Problem: at which biaxial strain in its plane does the electron affinity of BiSbTe2S (single layer) reach 4.473 eV, within 0.020 eV? We answer this with calculations using revPBE in SIESTA. The allowed settings are -1, -0.5, 0, +0.5 and +1 %, and no others.

At 0 %, the calculation gives 4.323 eV. The result is below the target. To learn which way the value moves, we run at +1 %. This gives 4.479 eV. The result agrees with the target 4.473 eV within the tolerance. We stop after two runs.